Search over 9 crystals of space group P6_3/mmc. Target band gap: 1.901 eV within 0.070 eV. Each candidate is a separate PBE+D3 calculation in SIESTA. Earlier calculations give the mean nearest-neighbour distance for every candidate. These values are listed here.

\begin{tabular}{lr}
\hline
candidate & mean nearest-neighbour distance (Å) \\
\hline
GaCuO2 & 1.9053 \\
AlCuO2 & 1.8879 \\
InTe & 2.8428 \\
SrAgAs & 2.8681 \\
InSe & 2.6879 \\
LuInO3 & 2.1615 \\
InCuO2 & 1.9422 \\
Li3Sb & 2.6639 \\
AlInO3 & 1.9573 \\
\hline
\end{tabular}

For crystals of space group P6_3/mmc, earlier results link mean nearest-neighbour distance and band gap. A larger mean nearest-neighbour distance mostly means a smaller band gap. The next candidate is chosen on that basis.

The first candidate is SrAgAs. Its band gap comes out as 0.000 eV. The value is too low, so the search moves to a smaller mean nearest-neighbour distance. AlCuO2 has 1.8879 Å, and its result is 1.888 eV. The target was 1.901 eV. This crystal meets it. No further candidates are needed.